The question here is which of the 12 films with (0001) faces comes to a work function of 3.888 eV, to within 0.040 eV. Calculations are done one candidate at a time, with PBE in VASP. For each candidate, the mean nearest-neighbour distance is already known from earlier calculations and is given here.

```
candidate       crystal structure                   film  mean nearest-neighbour distance (Å)
GaMoSi(0001)               P3_212                 11.0 Å                                 2.57
Al3In(0001)              P6_3/mmc                 10.3 Å                                 2.92
MgAl2(0001)             CdI2 type                  7.2 Å                                 2.98
Te(0001)                   P3_221                 17.9 Å                                 2.87
Fe3Co2(0001)                 R-3m                  8.2 Å                                 2.36
Cu3Sn(0001)              P6_3/mmc                  6.5 Å                                 2.66
TaSi2(0001)                P6_422                  6.6 Å                                 2.61
In(0001)                 P6_3/mmc                 13.8 Å                                 3.36
Ni(0001)                      hcp                 16.3 Å                                 2.48
Fe2Ni9Pt(0001)              P-3m1                  6.2 Å                                 2.52
CrW2Sn6(0001)                   –  7 Å, W at the surface                                 2.82
Mn3Sn(0001)              P6_3/mmc                  8.6 Å                                 2.56
```

Earlier work on films with (0001) faces suggests that their mean nearest-neighbour distances and work functions mostly move in opposite directions, a larger mean nearest-neighbour distance going with a smaller work function. That guided the selection here.

1. The first candidate is Ni(0001), with a work function of 5.082 eV.
2. The value is above the target, so In(0001) is chosen for its larger mean nearest-neighbour distance of 3.36 Å. Its result is 3.861 eV.

As this is close enough to the target of 3.888 eV, no further crystals were examined.